Finding the biaxial strain in the (001) plane that gives NbCrF6 (I4/mmm) a target density

Target: a density of 2.999 g/cm³ ± 0.010 g/cm³ for NbCrF6 (I4/mmm). The setting varied is biaxial strain in the (001) plane, and each run is a PBE calculation in VASP. The available settings are limited to 0, +1.5, +3 and +4.5 %.

The first run, at 0 %, gives 3.038 g/cm³. It is known that stretching a crystal usually lowers its density. As the value at this point was too high, +1.5 % was chosen next and returned 2.971 g/cm³. The settings 0 % and +1.5 % are adjacent, and their results bracket 2.999 g/cm³. Neither is close enough, so no setting is accepted. The nearest result is 2.971 g/cm³, from +1.5 %, and a straight line between the two points crosses the target at about +0.9 %.